To find a crystal among 12 films that contain chlorine whose ionisation energy equals 3.67 eV within 0.08 eV, we calculated the ionisation energy candidate by candidate using PBE0@PBE in GPAW. All calculations were performed on structures that had previously been relaxed with r2SCAN. Values of the band gap for all candidates are available from earlier calculations and are listed below.

```
candidate         crystal structure    film  band gap (eV)
RbK2Cl3(010)                   Immm   6.4 Å            6.8
Ba2TlPCl2(11-20)              P-6m2   4.4 Å            1.8
Na3BrCl2(110)                I4/mmm  11.4 Å            6.7
BaCl2(001)                     Pnma   4.7 Å            7.8
KCl(110)                  CsCl type  13.2 Å            6.3
Rb2SnCl6(111)                 Fm-3m   5.8 Å            5.1
Cs2TeCl6(111)                 Fm-3m  18.1 Å            4.2
BaClF(100)                   P4/nmm  10.9 Å            6.8
CsClO4(001)                   F-43m   8.1 Å            8.1
AgCl(001)                 rock salt   5.4 Å            3.6
Li3ICl2(110)                 I4/mmm  11.0 Å            6.5
NaCl(001)                 rock salt  11.2 Å            7.1
```

The choice of candidates was guided by earlier results for films that contain chlorine, in which a larger band gap mostly goes together with a higher ionisation energy.

The first candidate, Na3BrCl2(110), gives an ionisation energy of 7.84 eV.

As the value lies above the target, the search continued with Ba2TlPCl2(11-20), which has a smaller band gap of 1.8 eV and gives 3.72 eV.

Its value matches the target of 3.67 eV within the tolerance, so this is the crystal that was sought.